**Finding a target density within crystals that contain nickel**

Using r2SCAN in the unnamed plane-wave code, I calculate the density of 13 crystals that contain nickel one at a time until one gives 7.5 g/cm³ within 0.2 g/cm³. The mean atomic mass of each candidate is already known and is listed below.

```
candidate               mean atomic mass (u)
Ni3PtW (Cm)                              111
Ni2SiGe (P2_1)                            55
NiCuRu2 (P3m1)                            81
AlNiCu (P3m1)                             50
MnFeNi3Pd3 (Pmmm)                         76
Al3NiRu2 (Cmmm)                           57
ZnNiSe2 (R-3m)                            71
Mn6NiPtN2 (P4/mmm)                        61
Ti3Ni3SiGe2 (P-6)                         55
TaAlNiRu (P4mm)                           92
Co2NiRuSi8 (Pmm2)                         42
NiWSe4 (P2/c)                             93
Zr2Hf4Ni3Pt3Ge6 (Pmm2)                   116
```

I chose candidates with this in mind: among crystals that contain nickel, earlier results show that the density is mostly higher where the mean atomic mass is higher. The first candidate is Co2NiRuSi8, with a density of 5.3 g/cm³. The last result falls short, so I turn to Mn6NiPtN2, whose mean atomic mass of 61 u is higher. This gives 10.0 g/cm³. The last two results, joined by a straight line, suggest a mean atomic mass of about 51 u. I take AlNiCu (50 u) as the nearest candidate left and get 6.9 g/cm³. That is too low, so I take a crystal with a higher mean atomic mass next: Ni2SiGe, with 55 u. It gives 7.6 g/cm³. This is the crystal I was looking for.